From a set of 11 films with (100) faces, a crystal with a surface energy of 0.831 J/m², within 0.100 J/m², is to be found by successive PET-MAD-S 1.6 calculations with UPET.

For each candidate, the mean nearest-neighbour distance obtained in earlier calculations is summarised in the table below.

| candidate | crystal structure | film | mean nearest-neighbour distance (Å) |
|---|---|---|---|
| Al2Ga3As5(100) | Imm2 | 6.1 Å | 2.438 |
| Pb5Te4Se(100) | C2/m | 13.2 Å | 3.016 |
| SrZnNF(100) | P4/nmm | 3.7 Å | 2.184 |
| KCuS2(100) | Cmcm | 13.5 Å | 2.440 |
| Ag2SnSeS2(100) | Cmc2_1 | 6.1 Å | 2.428 |
| IrMo(100) | Pmma | 11.1 Å | 2.647 |
| Sc5AlN6(100) | C2/m | 19.9 Å | 2.160 |
| TaTe4(100) | P4/mcc | 19.9 Å | 2.892 |
| Au9HgSn2(100) | C2 | 13.2 Å | 2.813 |
| HfTa4C5(100) | C2/m | 13.7 Å | 2.138 |
| Ti2N(100) | I4_1/amd | 10.3 Å | 2.028 |

For films with (100) faces, it is known from earlier results that the surface energy is mostly lower where the mean nearest-neighbour distance is larger. This relation is applied when candidates are chosen.

1. Calculation of the first candidate, KCuS2(100), gives 0.228 J/m².
2. Since this result is too low, a crystal with a smaller mean nearest-neighbour distance is selected next: SrZnNF(100), with 2.184 Å, which gives 0.756 J/m².

This crystal is therefore the one sought, and the search was ended after two runs.